Screening crystals that contain antimony by band gap

This entry identifies which of 12 crystals that contain antimony has a band gap of 3.7 eV, within 0.1 eV. It calculates the band gap for one candidate at a time with PBE0 in VASP 6.6.1. The geometries rest on a prior relaxation with PBE, a different method from the one used for the values.

Below, the table shows the mean atomic mass of each candidate, available beforehand.

```
candidate     structure  mean atomic mass (u)
Cs4Sb3As3            Cm                 112.2
InTl2SbS4         P-42c                  96.7
AlGaSbP              Pm                  62.4
SbAsO4             Pnna                  43.4
Y4NbBi2SbO14       C2/m                  55.1
In2SbAs           P-4m2                 106.6
BiSbTe3              Cc                 142.7
AlGa2Sb3             Cc                  88.6
AlIn3Sb2P2           Cm                  84.6
Ga4SbAs3          P-43m                  78.2
GaInSb2            P3m1                 107.0
AlGa4Sb5           Imm2                  91.5
```

Earlier results for crystals that contain antimony show that those with a higher mean atomic mass mostly have a smaller band gap. This guides the choice of candidates. The first result, for AlIn3Sb2P2, is 1.5 eV. That is too low, so the next candidate has a lower mean atomic mass: SbAsO4, with a mean atomic mass of 43.4 u. It gives 4.2 eV. A linear estimate from the last two results places the target near a mean atomic mass of 51.0 u. The closest candidate left is Y4NbBi2SbO14, at 55.1 u, which yields 3.9 eV. The last two results, joined by a straight line, point to a mean atomic mass of about 62.9 u. AlGaSbP (62.4 u) lies nearest and gives 1.6 eV. The search ends without a match. The results so far and the rule that guides the search place the wanted crystal at a mean atomic mass between 55.1 u and 62.4 u, but no untried candidate falls in that range. The closest result belongs to Y4NbBi2SbO14, at 3.9 eV.